Here we go through 10 crystals of space group P3m1 that contain sulfur, calculating the formation energy of one at a time with r2SCAN in VASP 6.6.1, until one reaches −0.35 eV/atom within 0.03 eV/atom.

For each candidate the mean nearest-neighbour distance is already known from earlier calculations:

```
candidate     mean nearest-neighbour distance (Å)
Cd2Hg2SeS3                                 2.5722
Zn4Te2SeS                                  2.4742
Mg5HgS6                                    2.4594
ZnHg2PbTe2S2                               2.6399
MgCu5Se3S3                                 2.2827
Hg4Te2SeS                                  2.6989
Cd4Te2SeS                                  2.6796
MgCd2SnS4                                  2.5421
Sn3TeSeS                                   2.9055
MgPbS2                                     2.5443
```

In earlier results for crystals of space group P3m1 that contain sulfur, a larger mean nearest-neighbour distance usually came with a higher formation energy. The search makes use of this. The first candidate is MgPbS2, and its formation energy comes out as −1.01 eV/atom. This is too low, so we go to a crystal with a larger mean nearest-neighbour distance: Sn3TeSeS, whose mean nearest-neighbour distance is 2.9055 Å. It gives −0.35 eV/atom. The search ends here, since this crystal is the one sought.